# Finding the share of P replaced by N that gives GaP (zinc blende) the right density

This search looks for the share of P replaced by N that brings the density of GaP (zinc blende) to 5.3 g/cm³, to within 0.1 g/cm³, using PBEsol in SIESTA 5.4.2. Because runs can only be performed at 0, 25, 50, 75 and 100 %, the question comes down to choosing among these settings.

Starting at 25 %, the calculation returns 4.5 g/cm³. The result lies below the target. To find out which way to go, a second run is made at 50 %, and it gives 4.9 g/cm³.

Fitting a straight line to the last two points puts the target near 75 %. At 75 %, the nearest setting available, the result is 5.4 g/cm³. This result is close enough to the target of 5.3 g/cm³, and the search stops.

Taken together, the calculations described so far appear in the following table in the order in which they were run.

| share replaced (%) | density (g/cm³) |
|---|---|
| 25 | 4.5 |
| 50 | 4.9 |
| 75 | 5.4 |